Using VASP 6.6.1 with PBEsol, we look for the biaxial strain in the (111) plane at which the minimum optical phonon frequency of AlN (zinc blende) comes to 663.51 cm⁻¹, to within 3.00 cm⁻¹. Runs are possible only at -2, -1, +1 and +2 %.

First run: +2 %, giving 613.63 cm⁻¹. With the first run at a limit of the range and its value too low, the remaining choices all lie on one side. The run at +1 % yields 633.07 cm⁻¹. Following a straight line through the last two runs leads to about -0.6 %. At -1 %, nearest to that, the result is 662.14 cm⁻¹. The target of 663.51 cm⁻¹ is met within the tolerance, and the search is complete after three runs.